At which strain along [100] under uniaxial stress does the density of Ga3AlN4 (Pmc2_1) reach 5.302 g/cm³, within 0.009 g/cm³? We answer this with calculations using PBE in VASP. The available settings are -3, -1.5, 0, +1.5 and +3 %, and runs can only be done at these values.

We start at 0 % and get 5.285 g/cm³.

So far the value is too low. Here some physics helps: stretching a crystal usually lowers its density. Following that, we try -3 % and get 5.375 g/cm³.

Between -3 % and 0 % the value passes the target, so we run at -1.5 % next and get 5.328 g/cm³.

No setting hits the target of 5.302 g/cm³. It falls between the results for -1.5 % and 0 %, which sit next to each other, yet both miss by more than the tolerance. The nearest result comes from 0 %: 5.285 g/cm³. Drawing a straight line between the two gives an estimate of about -0.6 %.